Finding the thickness of a film with (11-20) faces that gives ZrTaCN (P3m1) a target mean nearest-neighbour distance

We look for the thickness of a film with (11-20) faces at which ZrTaCN (P3m1) has a mean nearest-neighbour distance of 2.143 Å, within 0.004 Å, using PBE calculations in Quantum ESPRESSO. Calculations are available only at the following settings: 4.7, 6.3, 7.9 and 9.4 Å.

The first run, at 6.3 Å, gives 2.116 Å. This is too low, and one run does not show which way to go. A second run at 7.9 Å gives 2.143 Å. Here the result meets the tolerance, and the search ends.